The search concerns 9 crystals of space group P2/m. The aim is to find one with a maximum zone-centre phonon frequency without LO shift of 359.3 cm⁻¹ ± 20.0 cm⁻¹, calculating the candidates one at a time with PET-OMat-S in UPET.

For each candidate, the volume per atom is already available from previous calculations.

| candidate | volume per atom (Å³) |
|---|---|
| MnCoSb4 | 20.690 |
| TiTaAl2 | 17.040 |
| Y2Fe3Ru3Si4 | 15.132 |
| Fe2CoNi | 11.342 |
| Ir3WO8 | 11.259 |
| ZrHf2MoN4 | 11.414 |
| MnMoB8 | 7.902 |
| NiSbTe4 | 27.388 |
| Ti2SiGe | 15.439 |

The choice is guided by earlier results for crystals of space group P2/m. In these, a larger volume per atom mostly accompanies a lower maximum zone-centre phonon frequency without LO shift.

The calculation for Y2Fe3Ru3Si4, the first candidate, yields 448.1 cm⁻¹. This is too high, so a crystal with a larger volume per atom is next: TiTaAl2, with 17.040 Å³. It gives 320.0 cm⁻¹. By a linear estimate from the last two results, the target corresponds to a volume per atom near 16.455 Å³. Ti2SiGe, with 15.439 Å³, is the closest remaining candidate and gives 353.8 cm⁻¹. The result matches the target of 359.3 cm⁻¹ within the tolerance. This crystal is the one looked for.